**Finding the biaxial strain in the (110) plane at which Y3Si6N11 (P4bm) reaches a wanted mean nearest-neighbour distance**

For Y3Si6N11 (P4bm), we ask which biaxial strain in the (110) plane gives a mean nearest-neighbour distance of 1.8009 Å, with a tolerance of 0.0006 Å, and answer it with PBEsol runs in VASP. Runs can be performed at -2.25, -1.5, -0.75 and 0 %, but not at any intermediate setting.

At 0 %, the first result is 1.8124 Å. The result so far is too high. Since stretching a crystal usually moves its atoms apart, we move to -0.75 %, which gives 1.8085 Å. By a linear estimate the target lies near -2.21 %. The nearest setting we can use is -2.25 %, which gives 1.8009 Å. The result falls within the tolerance, and no further runs are needed.